Finding the right biaxial strain in the (111) plane for a target band gap in InP (zinc blende)

My question here is simple: what biaxial strain in the (111) plane brings the band gap of InP (zinc blende) to 0.55 eV, give or take 0.01 eV? To find out, I ran PBE calculations in FLEUR. Before these calculations, I had relaxed the crystal structures with PBEsol. I could only run the calculations at -0.75, 0, +0.75 and +1.5 %, so the answer has to come from those settings.

At 0 %, the result is 0.66 eV. The value is above the target. With only one point I cannot yet tell the direction, so my second run is at −0.75 %, giving 0.68 eV.

That made things worse, so the next run is at +1.5 %, on the opposite side. It gives 0.45 eV. Drawing a straight line through the last two results, I expect the target near +0.52 %. I ran the closest available setting, +0.75 %, and got 0.55 eV. That result lies within the tolerance, so four runs were all it took.